The aim is to find the pressure at which LiAg3H4F8 (R-3m) has a lattice parameter a of 6.87 Å to within 0.02 Å. Each run is a PBEsol calculation in VASP. Runs are restricted to 0, 1.5, 3 and 6 GPa, with no intermediate settings possible.

At 0 GPa, the first calculation yields 7.09 Å.

The value so far is too high. Since pressure usually shortens the lattice parameters, the next run uses 1.5 GPa, which gives 6.97 Å.

A straight line through the last two results puts the target near 2.7 GPa. We run the nearest available setting, 3 GPa, and get 6.87 Å.

That matches the target of 6.87 Å within the tolerance, and the search stops here.

The table gives every run in the order of execution.

<table>
<tr><th>pressure (GPa)</th><th>a (Å)</th></tr>
<tr><td>0</td><td>7.09</td></tr>
<tr><td>1.5</td><td>6.97</td></tr>
<tr><td>3</td><td>6.87</td></tr>
</table>